### Looking through films that contain niobium for the right density of states near the Fermi level

Which of the 13 films that contain niobium has a density of states near the Fermi level of 1.3 states/eV per atom, give or take 0.1 states/eV per atom? I checked one candidate at a time with PBE calculations in Quantum ESPRESSO. For each candidate, the mean nearest-neighbour distance is known from previous calculations:

| candidate | crystal structure | film | mean nearest-neighbour distance (Å) |
|---|---|---|---|
| NbMnP2(10-10) | P-3m1 | 5.7 Å | 2.393 |
| NbW(001) | Cmme | 9.2 Å | 2.746 |
| Ti2Nb5(001) | – | 12 Å, Ti at the surface | 2.809 |
| NbB(001) | Cmcm | 4.8 Å | 2.066 |
| NbW6(110) | C2/m | 8.8 Å | 2.645 |
| Nb3WC2(10-10) | – | 11 Å, W at the surface | 2.149 |
| TaNbC2(0001) | – | 9 Å, Ta at the surface | 2.100 |
| NbPd3(100) | I4/mmm | 3.9 Å | 2.640 |
| NbW2Mo3(010) | Amm2 | 6.8 Å | 2.707 |
| NbIrGe(010) | Pnma | 3.9 Å | 2.541 |
| NbWSi4(010) | Cmmm | 4.0 Å | 2.505 |
| NbIr3(111) | Cu3Au type | 9.1 Å | 2.665 |
| NbPdSi(001) | Pnma | 15.0 Å | 2.524 |

To choose, I relied on what earlier results show for films that contain niobium: where the mean nearest-neighbour distance is larger, the density of states near the Fermi level is mostly higher too.

Starting with NbPdSi(001), I got a density of states near the Fermi level of 0.7 states/eV per atom. To bring the value up, I chose Ti2Nb5(001), with a larger mean nearest-neighbour distance of 2.809 Å, and it gave 1.3 states/eV per atom. That matches the target of 1.3 states/eV per atom, so the search among the crystals ended here after two runs.